### Data on Br2Cl3F3 (Cm): density versus biaxial strain in the (001) plane

This section follows a search for the biaxial strain in the (001) plane that brings the density of Br2Cl3F3 (Cm) to 2.797 g/cm³, with a tolerance of 0.004 g/cm³, based on PBE+D3(BJ) runs in VASP 6.6.1. Runs are available at 0, +0.75, +1.5 and +2.25 % and at no other settings, which means the setting in question can only be one of these.

The first run, at 0 %, gives 2.878 g/cm³. It is known that stretching a crystal usually lowers its density. With the current value too high, this pointed the search toward +0.75 %, and the run there gave 2.850 g/cm³. Drawing a straight line through the two most recent points puts the target at roughly +2.17 %, and the run at +2.25 %, the nearest available setting, yields 2.795 g/cm³. Since the value is within the tolerance, the search ends at this run, having used three runs in total.

The table below lists every run described above, in the order in which it was carried out.

```
strain (%),density (g/cm³)
0,2.878
0.75,2.850
2.25,2.795
```